### A crystal of the required minimum direct gap among crystals that contain niobium

The exercise asked which of 9 crystals that contain niobium had a minimum direct gap of 1.3 eV, within 0.1 eV. The minimum direct gap was calculated with LDA in Quantum ESPRESSO, one candidate at a time.

From earlier calculations, the mean nearest-neighbour distance was available for all candidates, as shown here.

```
candidate,mean nearest-neighbour distance (Å)
NbCoSi (half-Heusler),2.3957
NbBO4 (I4_1/amd),1.5504
LiNbO2 (P6_3/mmc),2.0854
Sr2NbAlO6 (P4/mmm),2.0573
NaZrNbPbO6 (F-43m),2.1492
LiNbO3 (R3c),1.9071
NaLiTaNbO6 (R3),1.9601
NbAlPb2O6 (Pmm2),2.0238
NbFeSb (half-Heusler),2.5322
```

For crystals that contain niobium, earlier results indicated that a larger mean nearest-neighbour distance mostly went with a smaller minimum direct gap. We used this to choose among the candidates.

For the first candidate, LiNbO3, the calculation gave 3.5 eV.

Being too high, the result led to the choice of NbFeSb, a crystal with a larger mean nearest-neighbour distance of 2.5322 Å, which yielded 1.2 eV.

The result was within the tolerance of the target, which identified this crystal as the one sought.